Question: at which strain along [110] under uniaxial stress does the minimum direct gap of GaAs (zinc blende) reach 0.261 eV, within 0.010 eV? The answer is obtained from PBE+D3(BJ) calculations in Quantum ESPRESSO. Calculations are available only at 0, +1, +2 and +3 %.

An initial calculation at 0 % gives 0.420 eV. The value from the first run, taken at the outermost setting, was too high. This left one side of the range open, and +2 % was tried next, with the result 0.280 eV. The last step went in the right direction but not far enough. The next run, at +3 %, gives 0.232 eV. The search ends without a match. Settings +2 % and +3 % are neighbours and their results enclose 0.261 eV, yet both fall outside the tolerance. Closest: +2 %, 0.280 eV. Interpolated setting for the target: about +2.4 %.